Adjusting biaxial strain in the (0001) plane to reach a target band gap in CdS (wurtzite)

Target for this search: a band gap of 1.85 eV for CdS (wurtzite), within 0.01 eV, set by choosing the biaxial strain in the (0001) plane. The runs are done with HSE06@PBE in GPAW. The crystal structures used here had been relaxed beforehand with PBE. For now, the runs are limited to the settings 0, +1, +2 and +3 %.

The search begins at 0 %, which gives 1.99 eV. Starting from an end setting gave a result that is too high. The search therefore proceeds in the one direction left open, to +2 %, where the result is 1.91 eV. A straight line through the last two runs reaches the target at about +3.5 %. The nearest available setting is +3 %, which gives 1.86 eV. With this result inside the tolerance, no further runs are needed.

All of the runs mentioned above appear in the following table, in the order they were carried out.

| strain (%) | band gap (eV) |
|---|---|
| 0 | 1.99 |
| 2 | 1.91 |
| 3 | 1.86 |